At which thickness of a film with (100) faces does the electron affinity of HfO2 (P4_2/nmc) reach 1.690 eV, within 0.020 eV? We answer this with r2SCAN calculations in VASP. Relaxation of the structures was done earlier with PBE, not with the method used here. Calculations can be done at 3.6, 5.4, 7.2 and 9 Å only.

The search begins at 7.2 Å, which gives 1.944 eV. Too high. A second run at 3.6 Å is needed to see the trend. It gives 2.139 eV.

We reverse direction and run at 9 Å. The result is 1.690 eV. The target is met within the tolerance, and the search is complete.